Finding a match for a given change in volume per atom in point defects in crystals that contain niobium

Search among 13 point defects in crystals that contain niobium for a change in volume per atom of -3.041 %, tolerance 0.200 %. Method: r2SCAN+D3(BJ) in VASP 6.6.1, one candidate per run.

The table lists the distance to the site's neighbours for each candidate, from earlier calculations.

```
candidate   crystal structure                      defect  mean distance to neighbours (Å)
HfNbS4                  P-3m1                     6.25% N                            2.035
TaNbW2Se8                Pmm2  Bi-doped, cell of 24 atoms                            3.003
NbMoTeSe3                P3m1  Cl-doped, cell of 24 atoms                            2.524
NbWMo2Se8                Pmm2  Sb-doped, cell of 24 atoms                            2.831
Nb2WMoS8                 Pmm2                    12.5% Bi                            2.685
NbWSe4                  P-6m2  Cl-doped, cell of 24 atoms                            2.499
NbW2MoSe8               P-6m2                    12.5% Bi                            2.743
NbMo3S8                  Pmm2  Bi-doped, cell of 24 atoms                            2.630
NbSnS4                  P-3m1  Ga-doped, cell of 24 atoms                            2.448
NbMo3Se4S4                 Pm                    12.5% Sb                            2.858
NbCl3O                P-42_1m                     12.5% N                            1.914
NbWSe3S                  P3m1                    8.33% Bi                            2.913
TaNbTe2SeS               P3m1   P-doped, cell of 36 atoms                            2.442
```

In earlier results for point defects in crystals that contain niobium, distance to the site's neighbours and change in volume per atom mostly rise together. A larger distance to the site's neighbours points to a larger change in volume per atom. The next candidate is picked on that basis. First candidate: Sb-doped NbWMo2Se8. Its change in volume per atom is 1.112 %. Too high. Next is a crystal with a smaller distance to the site's neighbours: P-doped TaNbTe2SeS, at 2.442 Å. It gives 0.409 %. Too high. We choose HfNbS4 with 6.25% N, with a smaller distance to the site's neighbours of 2.035 Å. It gives -3.136 %. That matches the target of -3.041 %. This is the crystal sought.